This section describes how I searched 10 crystals of space group P3m1 for a band gap of 1.477 eV (within 0.100 eV), computing the band gap for each candidate in turn with PBEsol in GPAW 26.7.0.

Each candidate's formation energy was already available from earlier calculations. I list them here.

```
candidate,formation energy (eV/atom)
HfSn3O8,-1.740
Mg2Zn3BeTe6,-0.493
GaBSbAs,0.222
CoNiCu,0.060
Mg4HfGeO8,-2.570
Mg3ZnSiGeO8,-2.335
Mg2Cd2SeS3,-0.979
TaCo3Ru2,0.196
Ni4Au5Sn3,-0.024
AuSbSe2,0.070
```

To choose among the candidates, I relied on earlier results for crystals of space group P3m1: in these, the band gap is mostly smaller where the formation energy is higher. Starting with CoNiCu, I obtain 0.000 eV. To raise the result, I turned to Mg2Cd2SeS3, which has a lower formation energy of -0.979 eV/atom. Its result is 1.734 eV. A linear estimate from the last two points gives a formation energy of about -0.825 eV/atom, so I chose Mg2Zn3BeTe6, whose formation energy of -0.493 eV/atom is the nearest among the remaining candidates. This gives 1.501 eV. With this result, the crystal meets the target value 1.477 eV, and no further candidates were needed.